For Cr3Mo (Cmmm), the strain along [010] under uniaxial stress is to be found at which the volume per atom equals 12.85 Å³ to within 0.01 Å³. The question is answered by calculations with SevenNet-l3i5, using SevenNet 0.13.0. No settings other than 0, +1, +2 and +3 % were considered in the calculations.

The search is started at 0 %, where 12.81 Å³ is obtained. The next run used +1 %, which gave 12.85 Å³. This setting was chosen on the side indicated by physics, since stretching a crystal usually gives it more volume and the preceding value was too low. The target 12.85 Å³ is thereby reached within the tolerance, and no further runs were made.